LiCl (rock salt): finding the share of Cl replaced by H that gives the wanted shear modulus

Goal for LiCl (rock salt): find the share of Cl replaced by H that gives a shear modulus of 28.7 GPa, to within 0.7 GPa. Runs are done in UPET 0.3.1 at the PET-OMAD-S level. Calculations are limited to 0, 25, 75 and 100 %.

At 25 % the result is 24.0 GPa.

Since the value is too low and the trend is unknown, a test run follows at 0 %: 23.4 GPa.

Since the value moved away from the target, 75 % on the opposite side is tried: 28.8 GPa.

That is within the tolerance of the target, so the search stops here.

For reference, here is the full list of runs so far, oldest first.

```
share replaced (%)	shear modulus (GPa)
25	24.0
0	23.4
75	28.8
```